We want the biaxial strain in the (0001) plane at which ZnCdSe2 (R3m) has a volume per atom of 26.2 Å³, with a tolerance of 0.1 Å³. Each run is a PBEsol calculation in VASP. The available settings are 0, +1, +2 and +3 %. Values between them cannot be run.

Run 1 is at 0 % and gives 25.2 Å³.

The next run uses +1 % and gives 25.5 Å³. This choice follows from two facts: the value so far is too low, and stretching a crystal usually gives it more volume.

A straight line through the last two runs reaches the target at about +3.3 %. The nearest available setting is +3 %, and it gives 26.2 Å³.

This result is within the tolerance, and the search ends after three runs.